We ask at which biaxial strain in the (0001) plane the in-plane stress of KZn2BCl2O3 (R32) reaches -1.38 GPa, within 0.20 GPa, and answer this with PET-OMat-S calculations in UPET. No settings other than -1.6, -0.8, +0.8 and +1.6 % were considered in the runs.

Starting at -0.8 %, the result is -0.74 GPa. The current value is too high, and the physics offers a clear guide here: more stretching needs more tensile stress. Following this, the search turns to -1.6 %, where the value is -1.50 GPa. With the result now inside the tolerance, the search ends. It required two runs in all.